### Thickness of a film with (100) faces needed for a target surface energy in WMoSi4 (C2/m)

Goal: find the thickness of a film with (100) faces at which WMoSi4 (C2/m) has a surface energy of 1.550 J/m², within 0.020 J/m². We use SevenNet-0 calculations in SevenNet 0.13.0. Values are available at 3.9, 7.9, 11.8 and 15.7 Å. Other settings have no entries.

Run 1 is at 7.9 Å. The result is 1.230 J/m².

This is below the target, and the direction is not yet known. The next run is at 15.7 Å and gives 1.164 J/m².

The last step went the wrong way. The next run is at 3.9 Å, on the other side. It gives 1.545 J/m².

The result is within the tolerance, so no further run is needed.